### Finding the pressure that gives BAs (zinc blende) a target minimum direct gap

Calculations with HSE06@PBE in GPAW 26.7.0 are used to find out at which pressure the minimum direct gap of BAs (zinc blende) equals 4.127 eV, to within 0.005 eV. The calculations start from structures that were relaxed earlier with PBEsol. No run can be made at settings other than 0, 3, 6 and 12 GPa.

A first run is made at 0 GPa. It gives 4.096 eV. The first run used the setting at one end of the available range, and its result was too low. Only settings on one side of it remain, so the next run uses 6 GPa, which gives 4.151 eV.

A straight line through the last two runs reaches the target at about 3.4 GPa. The nearest available setting is 3 GPa, which gives 4.124 eV. The search is complete after three runs, because this value is within the tolerance.